**Candidate selection for a required minimum direct gap among crystals of space group Amm2**

This memo sets out a search among 10 crystals of space group Amm2 for a minimum direct gap of 2.8 eV within 0.1 eV, calculating one candidate at a time with PBE in GPAW.

Earlier calculations give the following values of formation energy for the candidates.

```
candidate	formation energy (eV/atom)
KLaHf2O6	-3.22
MgV2SnO8	-1.92
MgV2GeO8	-1.97
Na2LiS3	-0.83
Sr2ZrSnO6	-2.73
W3MoO12	-2.10
CsNa2S3	-0.81
Ga4Tl4TeSe6S	-0.54
NaZr2BiO6	-2.58
MgV2SiO8	-2.20
```

Earlier results for crystals of space group Amm2 show that those with a higher formation energy mostly have a smaller minimum direct gap. This guides the choice of candidates. The first candidate is CsNa2S3, with a minimum direct gap of 1.7 eV. This is below the target, so a crystal with a lower formation energy was chosen next: MgV2SnO8, whose formation energy is -1.92 eV/atom. It gives 0.9 eV. Contrary to the rule of thumb, MgV2SnO8 took the value further from the target, which shows that more than the formation energy is involved. Next comes KLaHf2O6, chosen for its lower formation energy of -3.22 eV/atom because the last result was too low, and it yields 3.8 eV. From the last two results, a linear estimate puts the target at a formation energy of roughly -2.77 eV/atom. Among those left, Sr2ZrSnO6 is nearest with -2.73 eV/atom. It yielded 2.8 eV. This is the crystal sought, and the search ends after four runs.